This section looks for the pressure that gives Ru (hcp) an elastic constant C13 of 197 GPa, allowing a tolerance of 1 GPa. The calculations were carried out with PBEsol in Quantum ESPRESSO. Because the available runs cover just 0, 1.5, 3 and 4.5 GPa, the question can only be answered to the resolution of these settings.

At 0 GPa, the first calculation gives 193 GPa.

The first run used the setting at one end of the available range, and the value it gave was too low. This meant that only the settings on one side of it were left to try, so the next run used 1.5 GPa, which gave 198 GPa.

This is within the tolerance: 1.5 GPa gives 198 GPa, so two runs were enough to reach 197 GPa.